One candidate at a time, the maximum zone-centre phonon frequency without LO shift of 9 crystals that contain sulfur is calculated with SevenNet-0+D3(BJ) in SevenNet until one comes to 307.73 cm⁻¹ within 5.00 cm⁻¹. For each candidate, the volume per atom from earlier calculations is as follows.

```
candidate,structure,volume per atom (Å³)
In2SeS,P-3m1,27.983
Ga3InS4,P3m1,22.631
GaIn3Se3S,P3m1,27.485
SbAsTe2S,R3m,26.772
HfSnSe2S2,P2/m,23.037
Mo2TeS3,Imm2,19.462
W4Te3S5,Pm,20.209
MgS,zinc blende,22.230
Sb4Se3S3,Pmn2_1,24.824
```

Earlier results suggest that, within crystals that contain sulfur, the maximum zone-centre phonon frequency without LO shift is mostly lower where the volume per atom is larger. This informs the next choice.

First comes SbAsTe2S. Its maximum zone-centre phonon frequency without LO shift is 200.61 cm⁻¹. As the value is below the target, MgS is chosen next for its smaller volume per atom of 22.230 Å³. It yields 310.04 cm⁻¹. Target met: MgS gives 310.04 cm⁻¹, after two runs in all.